Using MACE-MPA-0 in MACE 0.3.16, the elastic constant C33 was calculated for one candidate at a time, to find which of 10 crystals of four elements reaches 269 GPa, within 8 GPa. The table lists the volume per atom of the candidates, as obtained in earlier calculations.

```
candidate    structure  volume per atom (Å³)
ScZnInC2         P-4m2                  15.4
BaSr2Sn3O9       P-3m1                  14.1
NdAl2BO6           R32                  10.1
Mn3Ga2Co6Si     I4/mmm                  11.6
ScCoBC            P4mm                  10.6
VCuSO2          P4/mmm                  14.0
LaTi2CuO6       P4/mmm                  11.9
ZrCrCN          P4/mmm                  10.7
Zn5BeTeS5         P3m1                  20.6
La2VAlO6        P4/mmm                  11.7
```

For crystals of four elements, previous calculations suggest a simple rule: where the volume per atom is larger, the elastic constant C33 is mostly lower. The next candidate is picked accordingly. The first candidate is Zn5BeTeS5, whose elastic constant C33 comes out at 127 GPa. The result lies below the target. We therefore moved to a smaller volume per atom and tried ScZnInC2 (15.4 Å³), which gives 187 GPa. Too low, so we looked for a smaller volume per atom. The choice is La2VAlO6, whose volume per atom is 11.7 Å³, and the result is 270 GPa. That matches the target of 269 GPa, and the search ends with this crystal.